### Si2GeSn3N8 (Pm): biaxial strain in the (001) plane required for a given minimum direct gap

The biaxial strain in the (001) plane is sought at which the minimum direct gap of Si2GeSn3N8 (Pm) comes to 1.317 eV, within 0.010 eV. The minimum direct gap is calculated with PBE+D3 in SIESTA. The geometries used here come from a relaxation with PBEsol. Given: calculations can be carried out at -3.6, -2.4, -1.2 and 0 % and at no intermediate or further setting.

First run, at −1.2 %: 1.282 eV. The result falls short of the target. To find the direction, a second run is made at −2.4 %, giving 1.217 eV. By a straight line through the last two points, the target lies at about −0.6 %. Next run at 0 %, the nearest possible setting, gives 1.318 eV. This is within the tolerance, and the search ends.

The following table gives every run above, in chronological order.

```
strain (%)  minimum direct gap (eV)
−1.2                          1.282
−2.4                          1.217
0                             1.318
```